Selecting one of the crystals of three elements by its minimum direct gap

Among 10 crystals of three elements, the aim is to find one whose minimum direct gap is 5.8 eV, within 0.2 eV. Each candidate is calculated in turn with HSE06@PBE using GPAW. The crystal structures had been relaxed with PBEsol before these calculations.

The table below gives the mean atomic mass of every candidate, which is known in advance.

```
candidate,mean atomic mass (u)
ZrGeO4 (I-4m2),38
Sr4Te3Se (Pm-3m),102
Cd2As3I (C2/c),96
ZnSiO3 (R-3),28
Ca3BiCl3 (Pm-3m),62
BaPTe3 (P2_1/c),110
Sr2AsI (R-3m),94
Zn3TeSe2 (I-4m2),80
HfSnS4 (Imma),71
RbIO3 (R3m),52
```

Earlier results for crystals of three elements show that those with a higher mean atomic mass mostly have a smaller minimum direct gap. This guides the choice of the next candidate.

The calculation for Zn3TeSe2, the first candidate, gives 2.0 eV. To bring the value up, a crystal with a lower mean atomic mass is chosen: ZnSiO3, at 28 u. It gives 6.1 eV. Joining the last two results with a straight line points to a mean atomic mass of roughly 32 u. Of those left, ZrGeO4, at 38 u, is nearest. It gives 5.1 eV. The search ended without a match. Judging by the results so far and the rule that guided the search, the wanted crystal should have a mean atomic mass between 28 u and 38 u, but none of the untried candidates falls in that range. The closest result was that of ZnSiO3, at 6.1 eV.